The aim is to find, among 12 films with (110) faces, a crystal whose minimum direct gap is 4.921 eV to within 0.200 eV. The minimum direct gap was computed with r2SCAN+rVV10 in the unnamed plane-wave code, one candidate at a time. Below, the candidates are listed together with their mean nearest-neighbour distance from earlier calculations.

| candidate | crystal structure | film | mean nearest-neighbour distance (Å) |
|---|---|---|---|
| Y2Si2O7(110) | C2/m | 16.1 Å | 1.73 |
| Ba2YNbO6(110) | Fm-3m | 6.0 Å | 2.11 |
| MgZnTe2(110) | I-42d | 6.7 Å | 2.63 |
| HfNiGe(110) | half-Heusler | 8.2 Å | 2.44 |
| Cs2PtBr4F2(110) | – | 8 Å, F at the surface | 2.47 |
| Cs3AlF6(110) | Fm-3m | 13.0 Å | 2.14 |
| ScN(110) | zinc blende | 5.1 Å | 2.03 |
| Cs2SiF6(110) | Fm-3m | 6.3 Å | 1.99 |
| InAgS2(110) | Pna2_1 | 10.6 Å | 2.42 |
| AlN(110) | zinc blende | 4.6 Å | 1.82 |
| CaF2(110) | fluorite | 9.4 Å | 2.30 |
| HgZnTe2(110) | I-42d | 8.9 Å | 2.64 |

In earlier results for films with (110) faces, the mean nearest-neighbour distance and the minimum direct gap mostly move in opposite directions, so that a larger mean nearest-neighbour distance goes with a smaller minimum direct gap. We use this to pick candidates.

The search begins with Ba2YNbO6(110). Its minimum direct gap is 2.711 eV. Since the result is too low, we moved to a smaller mean nearest-neighbour distance and calculated AlN(110) (1.82 Å), obtaining 2.709 eV. Here the rule of thumb does not hold: AlN(110) moves the result away from the target. Other factors besides the mean nearest-neighbour distance evidently matter, and the search continues. Since the result is too low, we moved to a smaller mean nearest-neighbour distance and calculated Y2Si2O7(110) (1.73 Å), obtaining 4.804 eV. That matches the target of 4.921 eV, so this is the crystal sought, found after three runs.